Screening of films that contain tellurium for a given minimum direct gap

Among 13 films that contain tellurium, we searched for one with a minimum direct gap of 0.777 eV to within 0.060 eV. Each candidate was calculated in turn with PBE as implemented in Quantum ESPRESSO 7.5.

The mean nearest-neighbour distance of each candidate is known from earlier calculations and is listed below.

```
candidate         crystal structure    film  mean nearest-neighbour distance (Å)
ZnHg2Te3(010)                  Imm2  20.6 Å                                2.741
SnTe(001)                 rock salt  19.2 Å                                3.023
Zn3TeSeS(010)                    Cm   6.1 Å                                2.390
Cd4HgTe5(100)                  Imm2   9.4 Å                                2.819
ZnCd2Te3(11-20)                P3m1   6.8 Å                                2.733
Pb5TeS4(100)                   C2/m  12.4 Å                                2.822
Zn4TeSe2S(11-20)               P3m1   8.2 Å                                2.409
SrCdGeTe4(100)                P-42m  21.0 Å                                2.789
Na2Au2TeSe(010)                Amm2   4.7 Å                                2.677
Zn5Te2SeS2(010)                Imm2   6.2 Å                                2.438
Cd6Te5Se(10-10)                P31m   6.9 Å                                2.772
Pb3Te2S(10-10)                P-3m1  11.7 Å                                3.000
RbCuTe(100)                  P4/nmm  11.8 Å                                2.885
```

Among films that contain tellurium, a larger mean nearest-neighbour distance mostly goes with a smaller minimum direct gap, according to earlier results. We use this to guide the search.

The first calculation, for Zn4TeSe2S(11-20), gave 1.881 eV. To lower the result, the next candidate needed a larger mean nearest-neighbour distance. Cd6Te5Se(10-10), with 2.772 Å, gave 1.663 eV. The last result exceeded the target. We therefore moved to a larger mean nearest-neighbour distance and calculated Pb3Te2S(10-10) (3.000 Å), obtaining 0.495 eV. Drawing a straight line through the last two results gives a mean nearest-neighbour distance of about 2.945 Å for the target. We chose RbCuTe(100), at 2.885 Å, and obtained 0.584 eV. With the result below the target, we turned to Pb5TeS4(100), whose mean nearest-neighbour distance of 2.822 Å is smaller. It yielded 0.811 eV. It is therefore the crystal that was looked for. The search required five runs.